At which strain along [110] under uniaxial stress does the band gap of Hg2ICl (I4mm) reach 1.793 eV, within 0.007 eV? I answer this with PBEsol+D3 calculations in GPAW 26.7.0. All calculations start from structures relaxed with r2SCAN+D3(BJ). Available settings: 0, +1, +2 and +3 %. Calculations at other settings are not possible.

At 0 %, the result is 1.736 eV.

My first run used the setting at one end of the range, and its result came out too low. That leaves only settings on one side, so I ran +2 % next, which gives 1.806 eV.

Runs at 0 % and +2 % enclose the target, so I go to +1 %. It gives 1.773 eV.

Outcome: no suitable setting. +1 % and +2 % are neighbouring settings whose results enclose 1.793 eV, but each misses the tolerance. Best of the two is +2 % (1.806 eV). By linear interpolation the target would be met at about +1.6 %.